**Finding the thickness of a film with (110) faces at which CdSe (zinc blende) reaches a target band gap**

Target: a band gap of 2.27 eV ± 0.03 eV for CdSe (zinc blende). Runs with r2SCAN in VASP 6.6.1 vary the thickness of a film with (110) faces until the target is met. Runs are possible only at 4.3, 6.5, 8.7 and 10.9 Å.

At 6.5 Å, the first result is 1.87 eV. That is too low. One run does not show which way to go, so a second run follows at 4.3 Å. It gives 2.27 eV. The result is close enough to the target of 2.27 eV. The search stops here.